The question here is at which strain along [010] under uniaxial stress the minimum direct gap of LiZnSb (P6_3mc) reaches 1.157 eV, within 0.010 eV. It is answered with HSE06@PBE calculations in GPAW 26.7.0. All structures were first relaxed with LDA, and the properties were then calculated on those geometries. For this question the available runs cover -2.4, -1.2, 0 and +1.2 % only.

The search begins at 0 %, where the result is 1.086 eV. That falls short of the target, but one run alone does not reveal the direction to take. A second run at −2.4 % yields 1.205 eV. By a linear estimate from the last two runs, the target should lie near −1.4 %. Using the closest available setting, −1.2 %, gives 1.161 eV. The value is close enough to the target of 1.157 eV, which ends the search after three runs.